# Dependence of the density of Ba2TiPbO6 (P4/mmm) on pressure

For Ba2TiPbO6 (P4/mmm), the pressure is sought at which the density comes to 7.74 g/cm³, with a tolerance of 0.02 g/cm³. The runs are r2SCAN calculations performed in the unnamed plane-wave code. Only the settings 0, 2.5, 5, 7.5 and 10 GPa are accessible to the calculations.

Starting at 0 GPa, the calculation returns 7.29 g/cm³. The current value is too low. It is known that pressure raises the density. The search therefore moves to 2.5 GPa, which yields 7.41 g/cm³. From a linear estimate based on the last two runs, the target lies at about 9.4 GPa. The next run is therefore made at 10 GPa, the nearest available setting, and gives 7.73 g/cm³. The target, 7.74 g/cm³, is thus reached within the tolerance after three runs.